**Screening of crystals of space group Cm for a target band gap**

Among 12 crystals of space group Cm, a crystal with a band gap of 2.198 eV within 0.200 eV is sought. The candidates are calculated one after another with HSE06+D3(BJ) in VASP 6.6.1. Prior to these calculations, the structures were relaxed with PBE. Each candidate's mean atomic mass, already known, is given in the table below.

| candidate | mean atomic mass (u) |
|---|---|
| Rb2Na2Se3S3 | 55.00 |
| GaIn5As2N4 | 70.81 |
| SiGeSN2 | 32.16 |
| MgZn3O4 | 35.56 |
| Zn2CdSe2S | 72.20 |
| GaIn5N6 | 60.66 |
| Al4As3P | 45.46 |
| Al2GaIn9As12 | 85.67 |
| Cs2Rb2Se3S3 | 76.98 |
| Si2Ge2SN4O | 30.55 |
| ZnIn4SiN6 | 53.07 |
| Ga4As3P | 66.83 |

Among crystals of space group Cm, a higher mean atomic mass has been found in earlier results to go mostly with a smaller band gap, and the selection was guided accordingly. For GaIn5As2N4, the first crystal calculated, the band gap comes out as 0.000 eV. To raise the result, a crystal with a lower mean atomic mass is selected: Al4As3P (45.46 u). Its calculation yields 2.143 eV. The target of 2.198 eV is reached within the tolerance, and the search was completed after two runs with this crystal.